## Dependence of the minimum direct gap of LaClO (P4/nmm) on biaxial strain in the (001) plane

Calculations with PBE, performed in VASP, were used to establish at which biaxial strain in the (001) plane the minimum direct gap of LaClO (P4/nmm) came to 4.10 eV within a tolerance of 0.01 eV. The calculations were restricted to -3, -1.5, 0, +1.5 and +3 %, and no other settings were available.

The first run, at +1.5 %, gave 4.17 eV. Being too high, the result called for a second run, since one run alone did not indicate the direction. At +3 %, the value was 4.23 eV.

From a linear estimate based on the last two runs, the target was expected at about -0.2 %. The next run, at 0 %, gave 4.10 eV. The value was within the tolerance, so the search concluded after three runs.